The biaxial strain in its plane at which the mean nearest-neighbour distance of GeBiSbTe4 (single layer) attains 3.031 Å, within 0.002 Å, was located by means of PBE calculations in the unnamed plane-wave code. Runs are available at -2, -1, 0, +1 and +2 % and at no other settings.

The first calculation, at 0 %, gave 3.010 Å. The current result was too low, and given that stretching a crystal usually moves its atoms apart, the appropriate next setting was +2 %. This run returned 3.030 Å. The result is within the tolerance, and no further runs were needed. In total the search took two runs.